This section looks for the share of Hf replaced by Zr at which the band gap of HfO2 (P2_1/c) is 4.426 eV, within 0.020 eV. All runs use r2SCAN in the unnamed plane-wave code. Calculations can be carried out only at the following settings: 0, 25, 50, 75 and 100 %.

A first run at 75 % yields 4.219 eV.

This is too low, and one run does not show which way to go, so a second run is made at 25 %. It gives 4.422 eV. Here the result falls within the tolerance, which concludes the search.